The target is a volume per atom of 11.2 Å³, within 0.5 Å³, among 8 crystals of space group P-3m1. The volume per atom is obtained for one candidate at a time from PBE calculations in VASP.

Prior to the search, the mean atomic mass of each candidate is known. These values are given below.

<table>
<tr><th>candidate</th><th>mean atomic mass (u)</th></tr>
<tr><td>As2I3</td><td>106.11</td></tr>
<tr><td>Ru3C2</td><td>65.45</td></tr>
<tr><td>Zn2SnN3</td><td>48.58</td></tr>
<tr><td>Gd2YN3</td><td>74.24</td></tr>
<tr><td>Mo3H</td><td>72.21</td></tr>
<tr><td>YPt4</td><td>173.85</td></tr>
<tr><td>Sn2TeS3</td><td>76.87</td></tr>
<tr><td>RuH2Cl</td><td>34.63</td></tr>
</table>

The choice is guided by earlier results for crystals of space group P-3m1, in which those with a higher mean atomic mass mostly also have a larger volume per atom.

The search begins with Mo3H, which gives 12.5 Å³.

The result lies above the target. Moving to a lower mean atomic mass, the next candidate is Ru3C2, at 65.45 u, and it gives 11.2 Å³.

This crystal is the one looked for, and no further candidates need to be examined.